Problem: at which thickness of a film with (010) faces does the ionisation energy of Cd4Se3S (Cm) reach 5.821 eV, within 0.006 eV? We answer this with calculations using PBEsol in GPAW 26.7.0. Runs are possible only at the settings 4.3, 6.4, 8.5 and 10.6 Å.

A first calculation at 8.5 Å yields 5.885 eV. We are above the target. To find the direction, we make a second run at 4.3 Å. It yields 5.948 eV.

The direction was wrong. We switch to the other side and try 10.6 Å. This gives 5.819 eV. That is close enough to 5.821 eV. No further run is needed.